We want the biaxial strain in the (111) plane that brings the Fermi velocity of Ni (fcc) to 2.762 ×10⁵ m/s. A deviation of up to 0.004 ×10⁵ m/s is accepted. The runs use PBE, in Quantum ESPRESSO. Only a fixed set of settings is allowed: 0, +0.8, +1.6 and +2.4 %.

A first calculation at 0 % gives 2.816 ×10⁵ m/s. Starting at an extreme setting gave a value that was too high. Only one direction is now open. The next run uses +0.8 % and returns 2.788 ×10⁵ m/s. A straight line through the last two runs reaches the target at about +1.54 %. The nearest setting available is +1.6 %. It gives 2.759 ×10⁵ m/s. This is within the tolerance, so the search ends.